This entry seeks the pressure at which Rb2SnCl6 (Fm-3m) has a volume per atom of 27.844 Å³. A deviation of 0.100 Å³ is accepted. The runs use r2SCAN in VASP. Each run must use one of the settings 0, 0.5, 1, 1.5 and 2 GPa.

A first calculation at 0 GPa yields 29.097 Å³. The value so far is too high. It is known that pressure lowers the volume per atom. The next setting is chosen on the side this points to. That setting is 1 GPa. It gives 27.524 Å³. Between 0 GPa and 1 GPa the value passes the target. The setting 0.5 GPa is tried next. It yields 28.227 Å³. The results for 0.5 GPa and 1 GPa straddle 27.844 Å³. The two settings are neighbours, so no setting lies between them. Neither result is close enough. The closest setting is 1 GPa, with a value of 27.524 Å³. The target would be reached at about 0.77 GPa on a straight line.